The task is to find the biaxial strain in the (001) plane at which the magnetocrystalline anisotropy per volume of MnIr (P4/mmm) reaches 3.946 MJ/m³, within 0.020 MJ/m³. This is determined by calculations with LDA in the unnamed code. Permitted settings for the runs: 0, +0.5, +1 and +1.5 %.

A first calculation at 0 % yields 3.805 MJ/m³. Because the first run was made at an end setting and gave a value below the target, the search can continue on one side only. The next run uses +0.5 % and gives 3.948 MJ/m³. The result is within the tolerance, so no further runs are needed. Total: two runs.